Searching among point defects in crystals that contain aluminium for a target maximum gap near the Fermi level

Calculations with r2SCAN in the unnamed code are used, one candidate at a time, to find which of 16 point defects in crystals that contain aluminium has a maximum gap near the Fermi level of 2.30 eV to within 0.10 eV. From earlier calculations, the distance to the site's neighbours is available for every candidate. These values appear in the table that follows.

| candidate | crystal structure | defect | mean distance to neighbours (Å) |
|---|---|---|---|
| Sc4AlN5 | I4/m | C-doped, cell of 30 atoms | 2.203 |
| Zn2AlCuS4 | I-42m | Ti-doped, cell of 40 atoms | 2.359 |
| Na7Al3O8 | P-1 | Si-doped, cell of 36 atoms | 1.651 |
| AlIn5As6 | Cm | P-doped, cell of 24 atoms | 2.545 |
| Al4Ga3P7 | R3m | Pb-doped, cell of 42 atoms | 2.667 |
| AlGa2P3 | P3m1 | Cd-doped, cell of 36 atoms | 2.511 |
| ZnAlInO4 | Imma | Cd-doped, cell of 28 atoms | 2.193 |
| Al2O3 | R-3c | P-doped, cell of 40 atoms | 2.189 |
| AlGa2In3P6 | Cm | C-doped, cell of 36 atoms | 2.157 |
| Al3In4Sb7 | Cm | Sn-doped, cell of 42 atoms | 2.764 |
| Al2GaN3 | P3m1 | Cd-doped, cell of 48 atoms | 2.153 |
| AlGa2In2P5 | Cm | Mg-doped, cell of 30 atoms | 2.503 |
| AlAgTe2 | I-42d | Pb-doped, cell of 32 atoms | 3.098 |
| Sr2TaAlO6 | Fm-3m | Ga-doped, cell of 40 atoms | 1.951 |
| Al4In3As7 | R3m | Si-doped, cell of 42 atoms | 2.457 |
| YAl4N5 | C2/m | Zr-doped, cell of 60 atoms | 2.198 |

For point defects in crystals that contain aluminium, earlier results indicate that a larger distance to the site's neighbours usually comes with a smaller maximum gap near the Fermi level. The search uses this as a guide.

First, P-doped Al2O3 is calculated, giving a maximum gap near the Fermi level of 3.02 eV.

With the value too high, Si-doped Al4In3As7 follows, having a larger distance to the site's neighbours of 2.457 Å. It gives 1.11 eV.

From a straight line through the last two points, a distance to the site's neighbours of about 2.290 Å should meet the target. The nearest candidate left is Ti-doped Zn2AlCuS4, at 2.359 Å, giving 0.78 eV.

Contrary to expectation, the value for Ti-doped Zn2AlCuS4 moves away from the target. Clearly distance to the site's neighbours is not the only factor, and the search continues. To bring the value up, the next candidate is Zr-doped YAl4N5, whose distance to the site's neighbours is smaller at 2.198 Å. The result is 2.13 eV.

According to a linear estimate from the last two results, the target lies at a distance to the site's neighbours of about 2.178 Å. Among those left, Cd-doped ZnAlInO4 is nearest (2.193 Å) and gives 2.24 eV.

Here the tolerance is met, and this crystal is the one that was looked for.